### Setting the biaxial strain in the (001) plane to obtain a target density for TiO2 (P4_2/mnm)

Our question concerns TiO2 (P4_2/mnm): what biaxial strain in the (001) plane brings its density to 4.06 g/cm³, give or take 0.01 g/cm³? To find out, we run PET-OMat-S calculations in UPET. Only -1.2, 0, +1.2 and +2.4 % are available as settings for the runs, and any answer must be chosen from among them.

A first run at +2.4 % gives a value of 3.99 g/cm³.

Our current result is too low, and we know that stretching a crystal usually lowers its density. This tells us which side of the range to search, and the next run, with +1.2 %, gives 4.06 g/cm³.

That is close enough to the target of 4.06 g/cm³, and the search stops after two runs.